# Band gap among crystals that contain selenium

This search looks for a crystal among 14 crystals that contain selenium whose band gap comes to 0.971 eV, to within 0.040 eV. Each is calculated in turn with MS2 in VASP. All structures were relaxed with PBEsol before these calculations. The table lists the known mean atomic mass of each candidate.

| candidate | mean atomic mass (u) |
|---|---|
| Pd2TeSe3 (P2_1) | 96.2 |
| MgCdCu4Si2Se8 (Pm) | 67.4 |
| Zn5TeSe2S2 (R3m) | 67.7 |
| BaTiSe3 (P3m1) | 84.4 |
| Hg4SnSe5 (I4/mmm) | 131.6 |
| Na2Ag2TeSe (P4/nmm) | 78.0 |
| TaSbSe5 (I4mm) | 99.7 |
| CdCu2SiSe4 (Pmn2_1) | 72.9 |
| GaInSe3 (R32) | 84.3 |
| In2SeS (Pmn2_1) | 85.2 |
| CoHgSeO (P3m1) | 88.6 |
| Pb2SeS (Fd-3m) | 131.4 |
| CdSe4S (Pmn2_1) | 76.7 |
| YAuSeO (R3m) | 95.2 |

Among crystals that contain selenium, earlier results link a higher mean atomic mass to a smaller band gap in most cases. The search uses this to pick the next candidate. The first crystal calculated is Pd2TeSe3, with a band gap of 0.000 eV. This lies below the target. A crystal with a lower mean atomic mass is tried next: MgCdCu4Si2Se8, at 67.4 u. The result is 0.993 eV. Target met. This crystal ends the search after two runs.